# A target formation energy among crystals that contain tantalum

Target: a formation energy of -0.730 eV/atom, within 0.070 eV/atom. Candidates: 9 crystals that contain tantalum. Each is calculated in turn with MACE-MPA-0 in MACE 0.3.16.

Known values of the mean nearest-neighbour distance, from earlier calculations:

\begin{tabular}{lrr}
\hline
candidate & structure & mean nearest-neighbour distance (Å) \\
\hline
Ta3S2 & Aem2 & 2.494 \\
Li2TaNbO6 & R3 & 1.946 \\
Ta2NbC3 & Immm & 2.230 \\
TaPbAsO6 & P312 & 1.973 \\
SrLi2Ta2Te7 & I4/mmm & 2.839 \\
TaAsP4O10 & Pc & 1.653 \\
ZrTiTaV & Pmm2 & 2.760 \\
TaSiSb & P4/nmm & 2.691 \\
Ta2As3P & C2/m & 2.587 \\
\hline
\end{tabular}

In earlier results for crystals that contain tantalum, mean nearest-neighbour distance and formation energy mostly rise together. A candidate with a larger mean nearest-neighbour distance is therefore expected to have a higher formation energy.

1. Li2TaNbO6 comes first. Its formation energy is -2.765 eV/atom.
2. That is too low, so the next candidate has a larger mean nearest-neighbour distance: SrLi2Ta2Te7, at 2.839 Å. It gives -0.506 eV/atom.
3. The last two results, joined by a straight line, reach the target at a mean nearest-neighbour distance of about 2.750 Å. Of those left, ZrTiTaV (2.760 Å) is closest. It gives 0.153 eV/atom.
4. The result for ZrTiTaV moved away from the target, against the rule of thumb. So the mean nearest-neighbour distance is not all that counts. The search continues. Since the value is too high, Ta3S2 is tried next for its smaller mean nearest-neighbour distance of 2.494 Å. It gives -0.753 eV/atom.

A match. Search finished after four runs.